**Pressure as a control on the lattice parameter c of Au4SnPbP4 (Amm2)**

Our target is a lattice parameter c of 11.5074 Å for Au4SnPbP4 (Amm2), within 0.0060 Å. We vary the pressure and calculate each setting with PBE in the unnamed plane-wave code. We restrict the search to 0, 1, 2 and 4 GPa, since these are the only settings at which a run is possible.

Our first setting is 1 GPa. It gives 11.4757 Å. The value so far is too low. Since pressure usually shortens the lattice parameters, we move to 0 GPa, which gives 11.5081 Å. We are now within the tolerance, so no further run is needed. The search takes two runs in total. Exactly 11.5074 Å corresponds, by interpolation between the runs, to about 0.02 GPa.